### Finding a crystal with a chosen band gap among crystals of space group I-42m

Calculations with WC in GPAW are made for one candidate after another, to find which of 12 crystals of space group I-42m has a band gap of 5.996 eV within 0.060 eV. Structural relaxation had been carried out earlier with PBEsol, not with the method of these calculations. The following table lists the mean atomic mass of each candidate, which is already known.

```
candidate    mean atomic mass (u)
CdCu2SiTe4                     97
Li3BiO4                        37
AlGa2InP4                      51
Ga4Sb2AsP                      79
CdCu2SnS4                      61
FeCu2SnS4                      54
Li3PO4                         14
Al4Sb2AsP                      57
Ta3GeO8                        62
B4Sb2AsP                       49
Cu2ZnSnS4                      55
BaSrTa2N2O4                    68
```

Among crystals of space group I-42m, a higher mean atomic mass has in earlier results mostly gone with a smaller band gap. The search makes use of this.

1. Starting with B4Sb2AsP, the result is 0.705 eV.
2. Since the result is too low, Li3PO4 is chosen next for its lower mean atomic mass of 14 u. The result is 5.955 eV.

This crystal fulfils the requirement. No further candidates are examined.